Tuning the volume per atom of TiSiSn2O8 (P3m1) by pressure

For TiSiSn2O8 (P3m1), the question was at which pressure its volume per atom would equal 23.329 Å³, to within 0.040 Å³. Runs with PET-MAD-S 1.6+D3(BJ) in UPET were made to answer it. The calculations were restricted to the settings 0, 1, 2, 3 and 4 GPa, and no other values were accessible.

At 0 GPa, the first run gave 24.093 Å³. The value so far was too high. Since pressure lowers the volume per atom, the next run used 2 GPa, which gave 23.657 Å³. The result had moved towards the target but fell short, and the next run, at 4 GPa, gave 23.259 Å³. The runs at 2 GPa and 4 GPa lay on either side of the target, so 3 GPa was tried next. The result was 23.454 Å³. No setting met the tolerance. The neighbouring settings 3 GPa and 4 GPa bracketed the target of 23.329 Å³, and the nearer result came from 4 GPa, at 23.259 Å³. Linear interpolation between them placed the target at about 3.6 GPa.